Let's search 10 crystals that contain tantalum for one whose band gap comes to 6.2 eV, within 0.1 eV, calculating one candidate at a time with HSE06@PBE in GPAW. One thing to keep in mind is that the structures were relaxed beforehand with a different method, PBEsol.

For every candidate, we already know the mean atomic mass, listed here:

```
candidate  structure  mean atomic mass (u)
LaMg2TaO6        R-3                    46
TaNO          P2_1/c                    70
TaGe2BiO6       Amm2                    63
RbNaTa2O6       Amm2                    57
Ta2ZnO6     P4_2/mnm                    58
TaHO3            R-3                    46
LaTaO4          C2/m                    64
TaNbO5          C2/m                    51
RbLiTa2O6     P4/mmm                    55
Sr2TaBiO6       Pmm2                    66
```

Earlier results for crystals that contain tantalum show that those with a higher mean atomic mass mostly have a smaller band gap, so we use that to choose. Starting with Ta2ZnO6, we get a band gap of 4.8 eV. This undershoots. The search turns to LaMg2TaO6, whose mean atomic mass is lower at 46 u. The result is 6.2 eV. This is the crystal that meets 6.2 eV, and we stop.